## MnB2 (P6/mmm): biaxial strain in the (0001) plane needed for a given volume per atom

The biaxial strain in the (0001) plane is sought at which the volume per atom of MnB2 (P6/mmm) comes to 7.71 Å³, to within 0.03 Å³. Runs use PBEsol with Quantum ESPRESSO. The answer is limited to the computed settings, which are -3, -1.5, 0, +1.5 and +3 %.

At 0 %, the starting point, the result is 7.43 Å³. The value so far is too low. Since stretching a crystal usually gives it more volume, the next run uses +3 %, which gives 7.72 Å³. With this run the target of 7.71 Å³ is reached within the tolerance, after two runs in all. Exactly 7.71 Å³ would lie at about +2.90 %, interpolated between the runs.